At which strain along [100] under uniaxial stress does the mean nearest-neighbour distance of VWC (Pmn2_1) reach 2.0361 Å, within 0.0010 Å? To answer this, calculations with PBEsol in SIESTA 5.4.2 are run at several settings. The settings available for the runs are limited to -1.6, -0.8, 0, +0.8 and +1.6 %.

The first run, at +0.8 %, gives 2.0411 Å. The result up to this point is too high. It is known that stretching a crystal usually moves its atoms apart, so the setting has to be shifted accordingly, and with -0.8 % the calculation gives 2.0308 Å. A straight line through the last two runs reaches the target at about +0.02 %. The nearest available setting is 0 %, and there the result is 2.0359 Å. With this result inside the tolerance, the search stops, having taken three runs in total.